The strain along [001] under uniaxial stress at which Al2SiO5 (Pnnm) attains a prescribed band gap

For Al2SiO5 (Pnnm), the strain along [001] under uniaxial stress is sought at which the band gap equals 6.621 eV within a tolerance of 0.010 eV. The calculations use HSE06@PBE in GPAW. Before these calculations, the structures were relaxed with PBEsol. At settings other than 0, +1.5, +3 and +4.5 %, no runs could be done.

The first run, at 0 %, gives 6.778 eV. At the outermost setting the first result exceeds the target. The remaining candidates all lie on one side of it, so +1.5 % follows, with the result 6.704 eV. By a linear estimate based on the last two runs, the target lies at about +3.2 %. The next run is therefore at +3 %, with the result 6.618 eV. This result is close enough to the target of 6.621 eV, so the search stops here, after three runs in total.